Adjusting the uniaxial stress of NbSn2 (Fddd) by varying the strain along [001] under uniaxial stress

The task is to find the strain along [001] under uniaxial stress at which NbSn2 (Fddd) has a uniaxial stress of 1.9 GPa, allowing a deviation of 0.4 GPa. To do so, we perform calculations with PBEsol in the unnamed plane-wave code. It should be kept in mind that runs are possible at -2.4, -1.2, +1.2 and +2.4 % and at no other settings.

We begin at −2.4 % and obtain −3.9 GPa.

The value so far is too low. We know that more stretching needs more tensile stress, so the next setting to try is +1.2 %. It gives 1.9 GPa. The value agrees with the target of 1.9 GPa within the tolerance, which concludes the search after two runs.